Among 11 crystals of space group P3m1, we look for an elastic constant C33 of 569.52 GPa, within 20.00 GPa, by computing one candidate at a time with PET-OMat-S in UPET 0.3.1.

We list the volume per atom of all candidates, taken from earlier calculations, in the table below.

```
candidate    volume per atom (Å³)
Co3NiCu8Ag4                 13.21
Al5GaSb3As3                 26.88
Ga3AsPN                     18.62
GaTlAsP                     26.15
Si5Ge2Sn5                   26.94
Ni7Pd2Sn3                   13.86
ZnCdHgS3                    24.35
Al4Ga2SbAs5                 24.70
ZnBeTeSe                    23.18
Zn4Hg4SeS7                  23.91
CrMoCN                       9.38
```

The choice of candidates follows a trend seen in earlier results for crystals of space group P3m1. In these, a larger volume per atom usually comes with a lower elastic constant C33.

The search begins with Al4Ga2SbAs5, which yields 127.65 GPa. The value falls short of the target. We therefore choose CrMoCN, whose volume per atom is smaller at 9.38 Å³, and obtain 697.83 GPa. A straight line through the last two results puts the target at a volume per atom of about 12.83 Å³. Of the remaining candidates, Co3NiCu8Ag4 comes closest (13.21 Å³) and gives 213.05 GPa. After three runs, we close the search without a suitable crystal. To meet the target of 569.52 GPa, the crystal needs a volume per atom between 9.38 Å³ and 13.21 Å³ according to the data and the search rule. No remaining candidate falls in this interval, and CrMoCN comes closest at 697.83 GPa.